### Finding the strain along [0001] under uniaxial stress that gives TiZnO3 (R-3) the wanted volume per atom

At which strain along [0001] under uniaxial stress does the volume per atom of TiZnO3 (R-3) reach 10.59 Å³, within 0.01 Å³? To answer this, we ran PET-OMat-S+D3(BJ) calculations in UPET. Keep in mind that results exist only at 0, +0.75, +1.5 and +2.25 %.

We start at 0 %, which gives 10.47 Å³. The value so far is too low. Since stretching a crystal usually gives it more volume, the next setting to try is +1.5 %, which gives 10.55 Å³.

Going by a straight line through the last two runs, the target should be at about +2.25 %. Running at the nearest setting, +2.25 %, gives 10.59 Å³. Done: +2.25 % gives 10.59 Å³, which meets the target of 10.59 Å³. In all, the search needed three runs.

Below is every run from this entry, sorted by when it was made.

```
strain (%)  volume per atom (Å³)
0                          10.47
1.5                        10.55
2.25                       10.59
```